# Search over biaxial strain in the (0001) plane for a target minimum direct gap in W3MoTe8 (P-6m2)

This search looks for the biaxial strain in the (0001) plane that brings the minimum direct gap of W3MoTe8 (P-6m2) to 0.84 eV within 0.02 eV. All runs use r2SCAN+rVV10 in VASP. All calculations start from structures previously relaxed with rev-vdW-DF2. Runs are possible at -3, -1.5, 0, +1.5 and +3 % only, so the answer has to be one of these settings.

A first run is made at +3 % and gives 0.74 eV. Starting at the edge of the range produced a result that was too low. The search therefore continues on the one remaining side with +1.5 %, for which the calculation gives 0.85 eV. This meets the target of 0.84 eV: at +1.5 %, the value is 0.85 eV, after two runs.